The question considered here is which pressure brings the lattice parameter a of Li2Co3NiO8 (R3m) to 5.6541 Å, to within 0.0030 Å. It is answered by calculations in MACE 0.3.16 with MACE-MPA-0. Runs were possible at 0, 1.5, 3, 4.5 and 6 GPa only, and the discussion below is confined to these settings.

Beginning at 1.5 GPa, the first run returns 5.6695 Å. At 4.5 GPa, the calculation gives 5.6435 Å. This setting was selected because the preceding value was too high and because pressure usually shortens the lattice parameters. A straight line through the last two results reaches the target at about 3.3 GPa. The nearest available setting is 3 GPa, which gives 5.6561 Å. This is sufficiently close to the target value of 5.6541 Å, and the search ends here.